Finding the strain along [100] under uniaxial stress that gives AlInSe3 (C2/m) the wanted volume per atom

Let's find which strain along [100] under uniaxial stress brings the volume per atom of AlInSe3 (C2/m) to 24.08 Å³, within 0.02 Å³. The calculations use PBEsol in VASP. We can only run the calculation at a fixed set of settings, namely 0, +1.5, +3 and +4.5 %.

Starting at 0 %, the result is 23.96 Å³. The value so far is too low. We know that stretching a crystal usually gives it more volume, so the next setting should lie on the side that corrects this. That points to +1.5 %, which gives 24.07 Å³. Since this is within the tolerance of the target value, there is no need for another run.